This section looks among 14 crystals of space group C2/m that contain oxygen for one whose band gap lies within 0.2 eV of 3.2 eV. Each candidate was calculated in turn with PBE in SIESTA 5.4.2. The table below lists the formation energy of each candidate, taken from earlier calculations.

| candidate | formation energy (eV/atom) |
|---|---|
| MgHfO3 | −3.1383 |
| LuGaO3 | −2.6985 |
| Ba2TaBiO6 | −2.6132 |
| Na2RuO3 | −1.4017 |
| Mn3WO8 | −1.8842 |
| Li3GaIn2O6 | −1.8109 |
| ScAlO3 | −3.2927 |
| Sr2ZrHfO6 | −3.4205 |
| HfTi2NbO8 | −3.0662 |
| HfNbW2O8 | −2.3287 |
| Sr2HfSnO6 | −2.8604 |
| CrPdO2 | −1.4181 |
| ZnGa4CdO8 | −1.5854 |
| LaTaSn2O6 | −2.2957 |

For crystals of space group C2/m that contain oxygen, earlier results indicate that the band gap is mostly smaller where the formation energy is higher. I chose the candidates accordingly.

A first calculation for ScAlO3 gave 4.1 eV.

With the result too high, a higher formation energy was called for, and Sr2HfSnO6 (−2.8604 eV/atom) came next, giving 3.5 eV.

A straight line through the last two results put the target at a formation energy of about −2.6442 eV/atom. Of the remaining candidates, Ba2TaBiO6 came nearest (−2.6132 eV/atom) and gave 2.6 eV.

I estimated the required formation energy at about −2.7780 eV/atom with a straight line through the last two points. LuGaO3, at −2.6985 eV/atom, was the closest match left and gave 3.1 eV.

With this result inside the tolerance, this crystal is the one sought, found after four runs.